Question: at which pressure does the Fermi velocity of ZnSiN2 (P-6m2) reach 3.455 ×10⁵ m/s, within 0.020 ×10⁵ m/s? Calculations with LDA in ABINIT are used to find out. Before these calculations, all structures had been relaxed using rev-vdW-DF2. Calculations are limited to 0, 2, 4 and 8 GPa.

Run 1, at 2 GPa, yields 3.546 ×10⁵ m/s. The value is above the target. To learn the direction, 8 GPa is tried next and gives 3.776 ×10⁵ m/s. The last two runs, joined by a straight line, put the target near -0.4 GPa. Next is 0 GPa, the nearest available, with 3.448 ×10⁵ m/s. This meets the target of 3.455 ×10⁵ m/s. Search ends.

The table gives every run from this search, in order of execution.

```json
[
  {"pressure (GPa)": 2, "mean Fermi velocity (×10⁵ m/s)": 3.546},
  {"pressure (GPa)": 8, "mean Fermi velocity (×10⁵ m/s)": 3.776},
  {"pressure (GPa)": 0, "mean Fermi velocity (×10⁵ m/s)": 3.448}
]
```